Here is how I looked for the share of Ir replaced by Ag that brings the volume per atom of YIr (CsCl type) to 22.2 Å³, within 0.3 Å³. All runs used PBEsol in VASP 6.6.1. Only 0, 33.3, 66.7 and 100 % are available as settings for these runs.

Starting at 66.7 %, the calculation gave 21.5 Å³. Since the value was too low and a single run gives no direction, I tried 0 % next and got 19.4 Å³. Drawing a straight line through the last two results puts the target near 89 %, so I went to the closest setting, 100 %, and got 23.0 Å³. Neither of the adjacent settings 66.7 % and 100 % gets within the tolerance, although 22.2 Å³ lies between what they give. The best of them is 66.7 %, with 21.5 Å³. By linear interpolation the target would be reached at about 82 %, which is not one of the available settings.